Problem: at which biaxial strain in the (001) plane does the density of ZnS (zinc blende) reach 4.13 g/cm³, within 0.01 g/cm³? Calculations with PBEsol in GPAW 26.7.0 answer this. Results can be obtained for -1.5, 0, +1.5 and +3 %, and for no other settings.

At -1.5 %, the first run gives 4.27 g/cm³. Known from physics: stretching a crystal usually lowers its density. With the current value too high, the search moves to 0 % and obtains 4.22 g/cm³. From the last two runs, a linear estimate gives about +2.7 %. Of the settings available, +3 % is nearest: 4.13 g/cm³. The search therefore ends here, after three runs, with a result close enough to 4.13 g/cm³.